### Which of the films with (100) faces has the work function we want

We search 9 films with (100) faces for a work function of 4.280 eV, within 0.040 eV, calculating one candidate at a time with PBEsol in GPAW 26.7.0.

Here is the mean nearest-neighbour distance for each candidate, taken from earlier calculations.

| candidate | crystal structure | film | mean nearest-neighbour distance (Å) |
|---|---|---|---|
| KCo2SbAs(100) | I4mm | 7.6 Å | 2.509 |
| CoWSi(100) | Pnma | 12.0 Å | 2.333 |
| TiAl3(100) | I4/mmm | 3.8 Å | 2.691 |
| SrRu2As2(100) | I4/mmm | 6.3 Å | 2.560 |
| CuSnO2(100) | P4/nmm | 3.8 Å | 2.000 |
| In4CuAg(100) | I422 | 6.8 Å | 2.720 |
| PdPtSi2(100) | Pmn2_1 | 5.3 Å | 2.387 |
| CuSe2(100) | Pnnm | 12.5 Å | 2.387 |
| TaGa3(100) | – | 10 Å, Ga at the surface | 2.678 |

We lean on a trend from earlier results. In films with (100) faces, the ones with a larger mean nearest-neighbour distance mostly show a smaller work function, and that tells us where to look.

1. Our first calculation, for CoWSi(100), gives a work function of 4.898 eV.
2. That lands too high. We choose TaGa3(100), which has a larger mean nearest-neighbour distance of 2.678 Å, and get 4.509 eV.
3. That is too high, so we pick a crystal with a larger mean nearest-neighbour distance: In4CuAg(100), at 2.720 Å, which gives 4.173 eV.
4. That is too low, so we pick a crystal with a smaller mean nearest-neighbour distance: TiAl3(100), at 2.691 Å, which gives 4.302 eV.

Here we find it: this is the crystal we are after.